**In-plane stress of AlGaNi2 (P4/mmm) as a function of biaxial strain in the (110) plane**

The question is which biaxial strain in the (110) plane gives AlGaNi2 (P4/mmm) an in-plane stress of −2.3 GPa, allowing 0.3 GPa. It is settled by PBE calculations in Quantum ESPRESSO. Calculations are available only at the following settings: -2, -1, +1 and +2 %.

At −1 %, the starting point, the result is −1.3 GPa. The value so far is too high. Since more stretching needs more tensile stress, the next setting is −2 %, on the side this points to. It gives −2.4 GPa. With that, the result lies within the tolerance, and the search stops after two runs.